For BN (P-6m2), the question is which strain along [11-20] under uniaxial stress brings the transverse strain to 0.089 % within 0.010 %. Calculations with rev-vdW-DF2 in VASP were used to find out. Only a fixed set of settings was available for the calculations, namely -1, -0.5, +0.5 and +1 %, so the answer has to be one of these.

At +0.5 %, the first calculation gives -0.059 %. It is known that a crystal that is stretched in one direction usually shrinks across it. As the result up to this point was too low, this pointed towards -1 %, which gave 0.094 %. This is close enough to 0.089 % to meet the tolerance, and so the search ended.